## A target maximum zone-centre phonon frequency without LO shift among crystals that contain mercury

Which of 10 crystals that contain mercury has a maximum zone-centre phonon frequency without LO shift of 258.5 cm⁻¹, within 6.0 cm⁻¹? To find out, we calculate the maximum zone-centre phonon frequency without LO shift with LDA in CP2K 2026.2 for one candidate after another.

For all candidates the mean atomic mass is already known. It is listed here.

```json
[
  {"candidate": "HgO2", "structure": "Pa-3", "mean atomic mass (u)": 78},
  {"candidate": "Ag3Hg", "structure": "Cu3Au type", "mean atomic mass (u)": 131},
  {"candidate": "ZnHg2Te3", "structure": "Imm2", "mean atomic mass (u)": 142},
  {"candidate": "ZnHgTeS", "structure": "P3m1", "mean atomic mass (u)": 106},
  {"candidate": "ZnHg3S4", "structure": "Amm2", "mean atomic mass (u)": 99},
  {"candidate": "CuHgTeS", "structure": "P3m1", "mean atomic mass (u)": 106},
  {"candidate": "CdHg2Te2S", "structure": "P3m1", "mean atomic mass (u)": 133},
  {"candidate": "ZnHg3Se4", "structure": "Amm2", "mean atomic mass (u)": 123},
  {"candidate": "HgPbS2", "structure": "P-4m2", "mean atomic mass (u)": 118},
  {"candidate": "Hg4TeSe3", "structure": "P3m1", "mean atomic mass (u)": 146}
]
```

We rely on a trend seen in earlier results for crystals that contain mercury. Those with a higher mean atomic mass mostly have a lower maximum zone-centre phonon frequency without LO shift. The first candidate is Ag3Hg, whose maximum zone-centre phonon frequency without LO shift comes out at 162.2 cm⁻¹. Too low. Moving to a lower mean atomic mass, the search takes HgPbS2, at 118 u, which returns 257.8 cm⁻¹. The search therefore ends with this crystal.